The task is to find the biaxial strain in the (001) plane that brings the band gap of ZrSiGe2O8 (Cmmm) to 2.158 eV within 0.006 eV. I use PBE in FLEUR for each run. I did not relax the structures again, as this had been done beforehand with PBEsol. Runs are only possible at -1.6, -0.8, 0, +0.8 and +1.6 %.

A first run at 0 % yields 2.216 eV. The value is above the target. To learn which direction lowers it, I run a second point at -0.8 % and get 2.244 eV. I draw a straight line through the last two results. It meets the target near +1.66 %, so I run at +1.6 %, the closest setting, and get 2.157 eV. This satisfies the tolerance, so no further run is needed.